# Thickness of a film with (001) faces and the density of states near the Fermi level of Cu2Pt (I4/mmm)

The question addressed here is at which thickness of a film with (001) faces the density of states near the Fermi level of Cu2Pt (I4/mmm) comes to 0.54 states/eV per atom within 0.01 states/eV per atom. Calculations with PBEsol in CP2K 2026.2 provide the answer. Runs can be carried out at 4.9, 9.8, 14.7 and 19.6 Å, and at no other setting.

A first calculation at 9.8 Å yields 0.45 states/eV per atom.

To learn which way to move from a value below the target, a second calculation is carried out at 14.7 Å. It gives 0.43 states/eV per atom.

The last step moved in the wrong direction, so the next run is made on the other side, at 4.9 Å. It gives 0.54 states/eV per atom.

The result therefore matches the target of 0.54 states/eV per atom within the tolerance, and no further runs are needed.